At which biaxial strain in the (001) plane would the Drude plasma energy of HfN (rock salt) come to 8.98 eV, within 0.02 eV? This was determined by PBEsol calculations in Quantum ESPRESSO 7.5. Runs were possible only at the following settings: 0, +1, +2 and +3 %.

A first calculation was made at 0 %. The result was 9.33 eV. A value that was too high came from the first run, which had used the setting at the end of the range. The search therefore continued with +2 % on the only side left, and this run gave 9.08 eV.

The last two runs, joined by a straight line, pointed to about +2.8 %. At +3 %, the closest available setting, the result was 8.99 eV. The tolerance was met at this point, and the search ended.